Among 11 crystals of three elements, I searched for one whose maximum zone-centre phonon frequency without LO shift is 221.6 cm⁻¹ to within 20.0 cm⁻¹. Each candidate was calculated separately with SevenNet-l3i5 in SevenNet.

The table below gives the mean nearest-neighbour distance of each candidate, taken from earlier calculations.

```
candidate          mean nearest-neighbour distance (Å)
Ga3InN4 (P-4m2)                                   2.00
SrHfI2 (P-3m1)                                    3.14
ZrSiO4 (F-43m)                                    1.69
Ta2NbN3 (P-6)                                     2.09
KCu7O4 (C2/m)                                     1.91
BaCa2As2 (Cmc2_1)                                 3.02
Dy2CF2 (P-3m1)                                    2.41
Zn5Te4S (R3m)                                     2.58
LiY6Ag (P-6m2)                                    3.37
LaWSb3 (Pbcm)                                     2.94
CrW3B8 (P3m1)                                     1.92
```

Earlier results for crystals of three elements link the two properties: a larger mean nearest-neighbour distance mostly means a lower maximum zone-centre phonon frequency without LO shift. I pick the candidate accordingly.

I started with CrW3B8 and obtained 783.9 cm⁻¹.

The result is above the target. Next came SrHfI2, with a larger mean nearest-neighbour distance of 3.14 Å, which gave 143.7 cm⁻¹.

Linear estimate: mean nearest-neighbour distance of about 2.99 Å. Nearest remaining candidate: BaCa2As2, 3.02 Å. Result: 221.8 cm⁻¹.

This is the crystal the search was meant to find, and no further candidates need checking.